Goal: find the strain along [010] under uniaxial stress at which YTaNbAlO8 (P2) has a density of 6.28 g/cm³, within 0.01 g/cm³. We use PBEsol calculations in SIESTA. Values are available at -1, 0, +1 and +2 %. Other settings have no entries.

We start at −1 %. This gives 6.32 g/cm³. The value so far is too high. Since stretching a crystal usually lowers its density, the next run uses +1 %. It gives 6.26 g/cm³. A straight line through the last two runs reaches the target at about +0.3 %. The nearest available setting is 0 %. It gives 6.29 g/cm³. The target is met within the tolerance. The search ends after three runs.